Task: find the strain along [010] under uniaxial stress at which the uniaxial stress of Ag3Sn (Pmmn) reaches −1.47 GPa, within 0.10 GPa. We answer this with PBEsol calculations in the unnamed plane-wave code. The available settings are -1.5, -0.75, +0.75 and +1.5 %. No other values can be used.

The first run is at −0.75 %. It gives −0.70 GPa.

The value so far is too high. Since more stretching needs more tensile stress, we move to −1.5 %. It gives −1.48 GPa.

We are close enough to −1.47 GPa now, so we stop. In total we made two runs.

An interpolation between the runs puts exactly −1.47 GPa at about −1.490 %.